A search over crystals that contain antimony for a chosen Debye temperature

In this exercise we look among 12 crystals that contain antimony for one with a Debye temperature of 245.6 K, within 4.0 K. The Debye temperature is calculated for one candidate at a time with PET-OMAD-S in UPET.

The following table shows the mean nearest-neighbour distance for each candidate, as obtained in earlier calculations.

| candidate | structure | mean nearest-neighbour distance (Å) |
|---|---|---|
| Rh2SbSe8 | P-1 | 2.4968 |
| Mg2Ag2BiSb | P-4m2 | 2.8269 |
| GaInBSb3 | P3m1 | 2.4897 |
| K3Sb | P6_3/mmc | 3.5001 |
| Al4In4Sb7As | Fmm2 | 2.6560 |
| GaInSbP | Pmm2 | 2.5133 |
| LuYNi2Sb2 | P-4m2 | 2.6951 |
| LiSnSb | Cmc2_1 | 2.9428 |
| Al3Ga3InSb7 | Cm | 2.6617 |
| RuSb4 | P-1 | 2.6220 |
| In4SbN3 | P-43m | 2.2940 |
| PdPtSbAs | P3m1 | 2.6575 |

The choice of candidates is guided by earlier results for crystals that contain antimony, in which a larger mean nearest-neighbour distance mostly comes with a lower Debye temperature. As a first candidate we take Rh2SbSe8, which gives 255.0 K. Since we are above the target, the next candidate should have a larger mean nearest-neighbour distance. We choose GaInSbP, whose mean nearest-neighbour distance is 2.5133 Å, and get 244.8 K. This matches the target of 245.6 K, so the search stops after two runs.